The density of SiGe5 (Imm2) should reach 5.154 g/cm³, within 0.005 g/cm³. The strain along [100] under uniaxial stress needed for this is found from LDA calculations in CP2K 2026.2. Calculations are available only at the following settings: -3, -2, -1 and 0 %.

The first run, at 0 %, gives 5.058 g/cm³. It is known that stretching a crystal usually lowers its density. As the value is too low, the search moves to -1 % and obtains 5.090 g/cm³. A straight line through the last two runs reaches the target at about -3.0 %. The nearest available setting, -3 %, gives 5.157 g/cm³. The value falls inside the tolerance around the target, 5.154 g/cm³, and the search ends.